### Selecting among crystals of space group P2/m by density

A density of 5.072 g/cm³, to within 0.300 g/cm³, is sought among 11 crystals of space group P2/m. Each candidate in turn is calculated with PBEsol in VASP.

Each candidate is listed below together with its mean atomic mass, which is already known.

```
candidate,mean atomic mass (u)
ZrHf2MoN4,75.02
Co2RhIr,103.25
Mg5Al,24.75
FeCoPd2,81.90
CoCuAg2,84.55
CuAu3Si4,95.85
In2NiAu,121.33
Ta5W,181.43
HfTi2N3,52.71
TiTaMo2,105.18
Li2NiCuO4,25.01
```

Among crystals of space group P2/m, a higher mean atomic mass has mostly gone with a higher density in earlier results, and the choice of candidates is guided by this. Beginning with Mg5Al, the result is 1.928 g/cm³. That falls short, so the next candidate is HfTi2N3, with a higher mean atomic mass of 52.71 u. The calculation gives 8.694 g/cm³. The last two results, taken on a straight line, point to a mean atomic mass of about 37.74 u. Of those still untried, Li2NiCuO4 (25.01 u) lies closest, and it gives 4.882 g/cm³. This crystal matches the target within the tolerance and is the one sought.